The question is at which share of In replaced by Al the lattice parameter a of InAgO2 (P6_3/mmc) reaches 2.8782 Å, within 0.0200 Å. Calculations with PBEsol in VASP 6.6.1 answer it. Runs are available only at 0, 16.7, 50, 83.3 and 100 %.

Starting at 50 %, the calculation gives 3.0792 Å. This is too high. One run does not show which way to go, so a second run is made at 100 %. It gives 2.8819 Å. This value lies close enough to the target of 2.8782 Å. The search is complete.